**Li2Se (antifluorite): the thickness of a film with (110) faces that gives a chosen mean nearest-neighbour distance**

The question here is the thickness of a film with (110) faces at which the mean nearest-neighbour distance of Li2Se (antifluorite) comes to 2.567 Å, within 0.003 Å. It is answered by calculations with PBE in VASP. Calculations can be done at 4.3, 8.5, 12.8 and 17 Å and at no other setting.

The first run, at 12.8 Å, gives 2.555 Å. This is too low, and one run does not show which way to go, so a second run is made at 4.3 Å. It gives 2.506 Å.

The wrong direction was taken in the last step, so 17 Å, on the other side, is tried next. It yields 2.566 Å. This agrees with 2.567 Å to within the tolerance, and the search is complete.